Finding the pressure that gives LiZnPS4 (I-4) the wanted lattice parameter a

Task: find the pressure at which the lattice parameter a of LiZnPS4 (I-4) reaches 5.49 Å, within 0.01 Å. We answer this with PBEsol calculations in VASP. The available settings are 0, 1.5, 3 and 4.5 GPa. No other values can be used.

The first run is at 0 GPa. It gives 5.72 Å. The value so far is too high. Since pressure usually shortens the lattice parameters, we move to 3 GPa. It gives 5.55 Å. We draw a straight line through the last two results. It meets the target at about 4.1 GPa. We run at 4.5 GPa, the closest setting we have, and get 5.48 Å. We are close enough to 5.49 Å now, so we stop. In total we made three runs.